To identify which of 9 crystals of three elements reaches a volume per atom of 13.233 Å³ within 0.600 Å³, the volume per atom is calculated candidate by candidate with PBEsol as implemented in Quantum ESPRESSO. Known values of the mean atomic mass for the candidates are collected in the following table.

```
candidate	structure	mean atomic mass (u)
Si2GeC3	P6_3mc	27.47
BaNiIr2	R3m	145.12
LaAl4Co	Pmma	50.96
PtPb4O6	R-3c	101.81
CaLiN	Pnma	20.34
SnPbSe2	P4/mmm	120.96
Ba2TiTe4	I4/mmm	118.99
AlIn3N4	C2/m	53.43
SiGeO4	P312	27.45
```

For crystals of three elements, it is known from earlier results that the volume per atom is mostly larger where the mean atomic mass is higher. This relation served as a guide in the search.

For AlIn3N4, the first crystal calculated, the volume per atom comes out as 11.530 Å³. The result lies below the target. Accordingly, Ba2TiTe4, whose mean atomic mass of 118.99 u is higher, is calculated next and gives 34.585 Å³. The value is too high, and PtPb4O6, having a lower mean atomic mass of 101.81 u, is therefore examined. It gives 16.296 Å³. No further crystal was identified. From the results obtained so far and the rule used to guide the search, the desired crystal is expected to have a mean atomic mass between 53.43 u and 101.81 u, yet none of the remaining candidates falls in this interval. The closest value was found for AlIn3N4, at 11.530 Å³.